Screening crystals of space group P4/mmm for a given effective electron mass

Among 12 crystals of space group P4/mmm, I looked for one with an effective electron mass of 0.43 mₑ (within 0.02 mₑ), calculating candidates one by one with WC in SIESTA 5.4.2. From earlier calculations, the minimum direct gap is already available for all candidates:

| candidate | minimum direct gap (eV) |
|---|---|
| BaSrF4 | 6.877 |
| Ba2ZrHfO6 | 3.403 |
| NaTi2BiO6 | 2.286 |
| Sr2ZrPbO6 | 1.794 |
| CsPbBr2Cl | 1.525 |
| KLaSn2O6 | 1.399 |
| SrCdF4 | 4.225 |
| HfTiPb2O6 | 1.654 |
| NaSn2BiO6 | 2.068 |
| NaZr2BiO6 | 2.371 |
| Ba2ZrPbO6 | 1.424 |
| NaHf2BiO6 | 2.548 |

The choice of the next candidate is guided by earlier results for crystals of space group P4/mmm, in which a larger minimum direct gap mostly coincided with a larger effective electron mass.

The calculation for KLaSn2O6, the first candidate, gives 0.17 mₑ. The value is too low. Moving to a larger minimum direct gap, the next candidate was Ba2ZrHfO6, with 3.403 eV, and it gave 0.48 mₑ. A linear estimate from the last two points places the target near a minimum direct gap of 3.080 eV. The closest remaining candidate is NaHf2BiO6, at 2.548 eV, which yielded 0.42 mₑ. This is the crystal in question, and the search ends after three runs.